At what biaxial strain in the (010) plane does Ti3CN2 (Immm) reach an in-plane stress of 12.30 GPa, within 2.00 GPa? I addressed this with a series of r2SCAN calculations in VASP 6.6.1. Calculations can be carried out only at the following settings: -2.4, -1.2, +1.2 and +2.4 %.

The initial calculation at +1.2 % resulted in 7.30 GPa.

It is known that more stretching needs more tensile stress. As my value so far was too low, I moved to +2.4 %, where the calculation gave 13.49 GPa. This lies within the tolerance around the target of 12.30 GPa, so I ended the search after two runs.